### Candidate selection for a required Debye temperature among crystals of space group C2/m

We require a crystal, from 15 crystals of space group C2/m, whose Debye temperature is 341.80 K (tolerance 30.00 K). Each candidate is calculated in turn with the unnamed plane-wave code at the r2SCAN level.

The following table gives the known mean atomic mass for every candidate.

```
candidate   mean atomic mass (u)
ZnCdHgO3                    71.1
Sc2InCu3O6                  40.9
Si3Sn                       50.7
Mg2ZnHg3O6                  67.6
BaMg2Hg3O6                  73.6
Mg6Te5Se                    71.9
Ti2NiS4                     40.4
LaGa2Ag3O6                  58.2
GeSn2Se4                    89.4
Sc3AlN4                     27.2
SiSn                        73.4
SiC                         20.0
Mg2VO3                      24.6
SiGe                        50.4
Co8BC3                      43.2
```

Past results for crystals of space group C2/m suggest that a higher mean atomic mass mostly means a lower Debye temperature, and this is used to guide the search. Starting with Ti2NiS4, the Debye temperature comes out at 483.95 K. Being too high, this points towards a higher mean atomic mass. The candidate Si3Sn, with a mean atomic mass of 50.7 u, gives 443.29 K. The last two results, joined by a straight line, point to a mean atomic mass of about 76.4 u. BaMg2Hg3O6, with 73.6 u, is the closest remaining candidate and gives 246.10 K. From the last two results, a linear estimate puts the target at a mean atomic mass of roughly 62.5 u. Among those left, LaGa2Ag3O6 is nearest with 58.2 u. It yielded 325.76 K. LaGa2Ag3O6 gives 325.76 K, which satisfies the target. In total, four runs were needed.